### Sr3HfTi2O9 (P4/mmm): locating a target density as a function of biaxial strain in the (100) plane

This search addresses the biaxial strain in the (100) plane at which Sr3HfTi2O9 (P4/mmm) attains a density of 5.739 g/cm³ (tolerance 0.008 g/cm³), using SevenNet 0.13.0 at the SevenNet-0 level. Calculations were restricted to -1, -0.5, 0, +0.5 and +1 %.

An initial run at 0 % yields 5.819 g/cm³. The value obtained so far was too high. Since stretching a crystal usually lowers its density, the search was moved to +1 %, where 5.736 g/cm³ was obtained. The target of 5.739 g/cm³ is thus met within the tolerance, and no further runs were required.